To find which of 12 films that contain sulfur reaches an electron affinity of 4.1 eV within 0.1 eV, candidates are calculated in turn with PBE in VASP 6.6.1. The table below gives the band gap of each candidate, taken from earlier calculations.

| candidate | crystal structure | film | band gap (eV) |
|---|---|---|---|
| CsGaS2(001) | C2/c | 16.6 Å | 2.7 |
| Cu6Ag2SO3(0001) | – | 12 Å, S at the surface | 0.9 |
| KScTeS(11-20) | R3m | 6.1 Å | 1.1 |
| TiS2(001) | Fd-3m | 4.9 Å | 0.7 |
| As2Te2S(010) | C2/m | 3.9 Å | 1.0 |
| SrS(110) | rock salt | 6.4 Å | 1.3 |
| PbSnS2(11-20) | R-3m | 4.2 Å | 1.5 |
| Cd5Te2S3(100) | I-4m2 | 4.4 Å | 1.4 |
| Cs2TeC2SN2(100) | – | 8 Å, Te at the surface | 3.5 |
| Zn3Se2S(11-20) | P3m1 | 4.0 Å | 2.5 |
| CdPb3S4(11-20) | R-3m | 6.2 Å | 0.5 |
| Ca2Zn2SeS3(11-20) | P3m1 | 8.3 Å | 2.4 |

Earlier results for films that contain sulfur show that those with a larger band gap mostly have a smaller electron affinity. This trend guides the choice of the next candidate.

1. For SrS(110), the first candidate, the result is 2.4 eV.
2. The value is below the target. The next candidate therefore has a smaller band gap: CdPb3S4(11-20), at 0.5 eV, gives 4.3 eV.
3. A straight line through the last two results puts the target at a band gap of about 0.6 eV. Of the crystals left, TiS2(001) comes nearest (0.7 eV), and it gives 5.3 eV.
4. Against the rule of thumb, TiS2(001) gave a value further from the target. The band gap alone does not decide the outcome, and the search goes on. Since the last result is too high, KScTeS(11-20) is chosen next for its larger band gap of 1.1 eV. The calculation gives 3.2 eV.
5. A straight line through the last two results puts the target at a band gap of about 0.9 eV. Of the candidates left, Cu6Ag2SO3(0001) (0.9 eV) comes nearest, and it gave 4.3 eV.
6. Joining the last two results with a straight line points to a band gap of about 0.9 eV. Among those still untried, As2Te2S(010) (1.0 eV) is nearest, and its result is 4.2 eV.

That value is close enough to the target of 4.1 eV, so this crystal is the one sought.